The aim is to find the biaxial strain in the (0001) plane at which the volume per atom of RbC8 (P6/mmm) reaches 14.00 Å³, within 0.03 Å³. This is determined with PBE+D3 calculations in CP2K. Runs are available at -2, -1, 0, +1 and +2 % and at no intermediate or further settings.

The first calculation is done at 0 % and gives 13.70 Å³.

It is known that stretching a crystal usually gives it more volume. With the current value too low, this points to +1 % as the next setting. The run gave 13.82 Å³.

A linear estimate based on the last two runs gives +2.5 %. This is rounded to the nearest available setting, +2 %, which gives 13.99 Å³.

This is sufficiently close to the target of 14.00 Å³, so the search ends after three runs.

The table below records each of the runs described above in the sequence in which they were carried out.

<table>
<tr><th>strain (%)</th><th>volume per atom (Å³)</th></tr>
<tr><td>0</td><td>13.70</td></tr>
<tr><td>1</td><td>13.82</td></tr>
<tr><td>2</td><td>13.99</td></tr>
</table>